## Matching a set minimum optical phonon frequency within crystals that contain platinum

Candidates: 12 crystals that contain platinum. Target: a minimum optical phonon frequency of 245 cm⁻¹, within 8 cm⁻¹. Method AM05, code SIESTA 5.4.2, one candidate per run.

Earlier calculations give the mean nearest-neighbour distance of each candidate:

| candidate | structure | mean nearest-neighbour distance (Å) |
|---|---|---|
| ZnPt3 | Cu3Au type | 2.7343 |
| Fe3Pt | Cu3Au type | 2.5916 |
| Al2Pt | antifluorite | 2.5584 |
| TiPtGe | half-Heusler | 2.5670 |
| TiPt3 | Cu3Au type | 2.7502 |
| Mg2PtSn | P6_3/mmc | 2.7133 |
| HfPtGe | half-Heusler | 2.6462 |
| AlPt2 | I4/mmm | 2.5895 |
| ZrPtGe | half-Heusler | 2.6582 |
| NiPt | P4/mmm | 2.5989 |
| Cd2AuPtPb2 | F222 | 2.8845 |
| LiPtSi | half-Heusler | 2.4672 |

In earlier results for crystals that contain platinum, the minimum optical phonon frequency is mostly lower when the mean nearest-neighbour distance is larger. This is used to choose the next candidate.

The first candidate is NiPt, with a calculated minimum optical phonon frequency of 196 cm⁻¹. The value is below the target, so Al2Pt comes next. Its mean nearest-neighbour distance, 2.5584 Å, is smaller, and its result is 242 cm⁻¹. The target value 245 cm⁻¹ is met by this crystal, and the search stops.